Task: find which of 12 crystals of space group Pm had a minimum direct gap of 0.506 eV, within 0.040 eV. The minimum direct gap was calculated with PBE+D3(BJ) in VASP, one candidate at a time.

For each candidate the mean nearest-neighbour distance had been calculated before. The table gives these values.

| candidate | mean nearest-neighbour distance (Å) |
|---|---|
| ZrHfSe3S3 | 2.44 |
| Bi4Se5S | 2.86 |
| ScBi2SbTe4Se2 | 2.89 |
| MgSn5O6 | 2.15 |
| Sc2Sb2Te3Se3 | 2.84 |
| ScNbP2Br2 | 2.51 |
| Ga4Te2SeS | 2.47 |
| Bi3SbTe5Se | 3.01 |
| W3MoSe3S5 | 2.44 |
| BiSb3Te2Se4 | 2.86 |
| Al8Se5S3 | 2.37 |
| W3MoTe3Se4S | 2.55 |

The next candidate was chosen using earlier results for crystals of space group Pm, in which a larger mean nearest-neighbour distance mostly came with a smaller minimum direct gap.

Run 1 was on Bi3SbTe5Se. The minimum direct gap came to 0.242 eV.

To bring the value up toward the target, a smaller mean nearest-neighbour distance was tried: Bi4Se5S, at 2.86 Å, which gave 0.305 eV.

A linear estimate gave a mean nearest-neighbour distance of about 2.38 Å for the target. Among the remaining crystals, Al8Se5S3 (2.37 Å) came nearest. It gave 1.200 eV.

Linear estimate from the last two results: target at a mean nearest-neighbour distance of about 2.75 Å. Closest remaining candidate was Sc2Sb2Te3Se3 (2.84 Å). Result: 0.514 eV.

The value fell within the tolerance, so the search ended with this crystal.